Which of these 14 single layers that contain nitrogen has an electron affinity of 2.52 eV, within 0.20 eV? We find out by calculating one candidate after another with HSE06 in VASP. Structure relaxation was done separately, with PBEsol.

From earlier calculations, the band gap of each candidate is already known:

| candidate | band gap (eV) |
|---|---|
| ZrHfSn2N4Cl4 | 2.592 |
| Sn2BrN | 0.817 |
| Pb2BrN | 1.541 |
| AlN | 4.041 |
| AlBN2 | 4.518 |
| GaN | 3.578 |
| AlB3N4 | 5.101 |
| Al4P3N | 2.148 |
| Ge2BrN | 1.260 |
| Al3BN4 | 4.089 |
| ZrSnN2Cl2 | 2.521 |
| Al2PN | 1.844 |
| AlB2N3 | 4.836 |
| Al4PN3 | 2.614 |

Earlier results for single layers that contain nitrogen show that those with a larger band gap mostly have a smaller electron affinity. That guides the choice here.

We start with AlBN2, which gives 1.67 eV. Below target. Next is AlN, with a smaller band gap of 4.041 eV. Result: 2.09 eV. A straight line through the last two results puts the target at a band gap of about 3.553 eV. Of the candidates left, GaN comes nearest, at 3.578 eV, and gives 2.51 eV. That fits, so the search stops with this crystal after three runs.